Goal: pick, from 13 crystals that contain lanthanum, a crystal with a formation energy of -0.998 eV/atom within 0.100 eV/atom. The formation energy comes from r2SCAN runs in VASP 6.6.1, one candidate at a time. Below, the table shows the mean atomic mass already available for all candidates.

```
candidate	structure	mean atomic mass (u)
La2Y2Si3	P-6m2	77
LaLuScAlO6	R3	48
La2TiFeO6	Fm-3m	48
LaLu5Sc2O12	Cm	65
La5Sn3	P6_3/mcm	131
KLaZrSnO6	I-4	48
La3AlO6	Cmc2_1	54
La2HfSe2N2	P-6m2	92
NaLaZr2O6	I-42m	44
LaSc5Al2O12	Cm	30
La2Al3BiO9	P-3m1	47
LaTeF	P6_3mc	95
La3Al2FeO9	Cmmm	45
```

The choice draws on earlier results for crystals that contain lanthanum: where the mean atomic mass is higher, the formation energy is mostly higher as well.

First, La3AlO6 yields -3.700 eV/atom.

The result falls short of the target. We move to a higher mean atomic mass and take LaTeF (95 u), which yields -2.892 eV/atom.

To raise the value, we pick a crystal with a higher mean atomic mass, La5Sn3 at 131 u. It gives -0.834 eV/atom.

The search ends without a match. The results so far and the search rule put the wanted crystal at a mean atomic mass between 95 u and 131 u, but no untried candidate falls in that range. The closest result belongs to La5Sn3, at -0.834 eV/atom.